Among 12 crystals of space group P4/nmm, one with a maximum zone-centre phonon frequency without LO shift of 477 cm⁻¹ is sought. The tolerance is 20 cm⁻¹. Calculations run one by one with VASP 6.6.1 and r2SCAN. The table below lists one value per candidate. That value is the volume per atom, taken from earlier calculations.

\begin{tabular}{lr}
\hline
candidate & volume per atom (Å³) \\
\hline
KCdBi & 33.962 \\
RbCdP & 27.703 \\
SiSnSe & 22.651 \\
SnClF & 19.657 \\
LaSCl & 27.524 \\
Al2GaN3 & 8.634 \\
LaCuSO & 16.863 \\
LaRuSi & 21.580 \\
TaMoN & 12.390 \\
KCdP & 25.817 \\
CsCdP & 30.076 \\
WO3 & 14.012 \\
\hline
\end{tabular}

This search draws on earlier results for crystals of space group P4/nmm. In those, the maximum zone-centre phonon frequency without LO shift was mostly lower when the volume per atom was larger. The next candidate is chosen accordingly.

The search starts with RbCdP. The result is 247 cm⁻¹.

The target is higher. Hence LaRuSi is tried, whose volume per atom is smaller at 21.580 Å³. Its value is 352 cm⁻¹.

The last two results, joined by a straight line, suggest a volume per atom of about 14.291 Å³. Among those left, WO3 (14.012 Å³) is closest, and it gives 1056 cm⁻¹.

If the last two results are joined by a straight line, the target corresponds to a volume per atom of roughly 20.236 Å³. Among those not yet calculated, SnClF (19.657 Å³) is nearest, and the result is 290 cm⁻¹.

The linear estimate from the last two results is a volume per atom of roughly 18.279 Å³. LaCuSO, with 16.863 Å³, is the closest of those left, and its result is 470 cm⁻¹.

This crystal is the one that was looked for.